The aim here is to find the biaxial strain in the (001) plane at which Mg4Te3S (P-4m2) attains a mean nearest-neighbour distance of 2.7040 Å, to within 0.0007 Å. The mean nearest-neighbour distance is computed with PET-OMat-S in UPET 0.3.1. No settings other than -0.75, 0, +0.75 and +1.5 % were considered in the runs.

At 0 %, the initial run returns 2.7000 Å.

The current value is too low, and the physics offers a clear guide here: stretching a crystal usually moves its atoms apart. Following this, the search turns to +1.5 %, where the value is 2.7089 Å.

A straight line through the last two runs reaches the target at about +0.67 %. The nearest available setting is +0.75 %, which gives 2.7044 Å.

That result is close enough to the target, so no further runs are needed. In total the search took three runs.